The task: find the share of In replaced by Pb that gives In2AsP (P-4m2) a lattice parameter c of 6.040 Å, within 0.005 Å. We use PBEsol in Quantum ESPRESSO 7.5. Only the settings 0, 6.25, 12.5 and 25 % are available for a run, and the search stays within them.

Starting at 6.25 %, we find 6.012 Å.
The result lies below the target, and one run leaves the direction open. We therefore calculate at 12.5 % and find 6.037 Å.
With this value inside the tolerance, no further run is needed.